### Candidates from crystals that contain silicon with a required minimum direct gap

Which of 9 crystals that contain silicon has a minimum direct gap of 3.2 eV, within 0.1 eV? To find out, we calculate the minimum direct gap of one candidate after another with G0W0@PBE in VASP 6.6.1. Structural relaxation had been done separately, with PBEsol, prior to the calculations reported here. The mean atomic mass of each candidate is already known and is listed in the following table.

| candidate | structure | mean atomic mass (u) |
|---|---|---|
| HfSi2GeO8 | Pm | 36 |
| Si2SnC3 | I-4m2 | 35 |
| HfSiGePbO8 | P2 | 51 |
| SiPbC2 | P-4m2 | 65 |
| Si2PbC3 | P3m1 | 50 |
| Si5SnC6 | P31m | 28 |
| SiGe3C4 | P-43m | 37 |
| Si7Sn | I-42m | 39 |
| ZrSiO4 | F-43m | 31 |

Among crystals that contain silicon, a higher mean atomic mass has mostly gone together with a smaller minimum direct gap in earlier results. The search uses this as a guide.

1. The search begins with Si2PbC3. Its calculated minimum direct gap is 2.1 eV.
2. The result lies below the target. We therefore move to a lower mean atomic mass and calculate Si7Sn (39 u), which yields 1.1 eV.
3. For Si7Sn the value moved the wrong way, which shows that the mean atomic mass is not the only factor. The search continues from here. Since the value is too low, the next candidate is Si5SnC6, with a lower mean atomic mass of 28 u. Its result is 3.2 eV.

It matches the target of 3.2 eV within the tolerance, and the search stops after three runs.